Goal: a Fermi velocity of 3.720 ×10⁵ m/s for Ti2CN (P-3m1), within 0.005 ×10⁵ m/s, by tuning the strain along [0001] under uniaxial stress. Calculations: PBEsol in VASP 6.6.1. Geometries: relaxed earlier with PBE, then kept fixed for these calculations. My runs have to be done at one of 0, +0.75, +1.5 and +2.25 %.

First setting tried: +1.5 %. Result: 3.751 ×10⁵ m/s. That is too high, and one run does not tell me which way to go, so I made a second run at 0 %. It gives 3.670 ×10⁵ m/s.

Drawing a straight line through the last two points puts the target near +0.93 %. At +0.75 %, the nearest available, the result is 3.721 ×10⁵ m/s. That matches 3.720 ×10⁵ m/s within tolerance. Done.